Calculations with revPBE in FLEUR are used to identify which of 9 crystals of space group P4/nmm reaches a band gap of 0.361 eV, within 0.060 eV. The candidates are treated one at a time. Relaxation of the crystal structures preceded these calculations and was carried out with PBE. For each candidate, the mean atomic mass is available in advance, as shown here.

| candidate | mean atomic mass (u) |
|---|---|
| FeAgAs | 79.55 |
| Bi | 208.98 |
| LuTiSi | 83.64 |
| CaClF | 31.51 |
| BaZnNF | 58.93 |
| SrAgOF | 57.62 |
| BaZnSbF | 85.87 |
| AuPd | 151.69 |
| BaZnPF | 63.17 |

Previous results for crystals of space group P4/nmm reveal that the mean atomic mass and the band gap tend to move in opposite directions, those with a higher mean atomic mass mostly having a smaller band gap. This helps to narrow the search.

The first calculation, for LuTiSi, yields 0.000 eV. Since the value is too low, the next candidate should have a lower mean atomic mass. FeAgAs, with 79.55 u, gives 0.000 eV. With the value below the target, BaZnPF is chosen for its lower mean atomic mass of 63.17 u. Its result is 0.511 eV. No crystal emerged from this search. According to the results and the rule that steered it, the crystal in question ought to have a mean atomic mass of between 63.17 u and 79.55 u, but none of the candidates still untried lies there. The nearest value, 0.511 eV, belonged to BaZnPF.